We ask which of 8 crystals that contain nitrogen has an effective electron mass of 0.22 mₑ, within 0.01 mₑ, and calculate the effective electron mass one candidate at a time with r2SCAN in Quantum ESPRESSO. A relaxation with rev-vdW-DF2 precedes these calculations and fixes the structures.

Previous calculations supply the minimum direct gap for each candidate, listed here.

```
candidate  structure  minimum direct gap (eV)
AlN         P6_3/mmc                    2.981
AlBN2           Pmma                    3.029
AlN            P-6m2                    2.158
BN          P6_3/mmc                    4.186
AlB2N3          Fmm2                    4.204
AlBN2           P3m1                    3.374
BN             P-6m2                    5.128
ScB2N3          Fmm2                    2.608
```

The search draws on earlier results for crystals that contain nitrogen, in which the effective electron mass is mostly larger where the minimum direct gap is larger. We begin with AlN (P6_3/mmc), which gives 0.30 mₑ. Since the value lies above the target, we choose a smaller minimum direct gap and calculate ScB2N3 (2.608 eV), which gives 0.53 mₑ. Against expectation from the minimum direct gap, the value for ScB2N3 lies further from the target. We carry on with the search. Since the value lies above the target, we choose a smaller minimum direct gap and calculate AlN (P-6m2) (2.158 eV), which gives 0.21 mₑ. This crystal is the one the search looks for, so it ends here.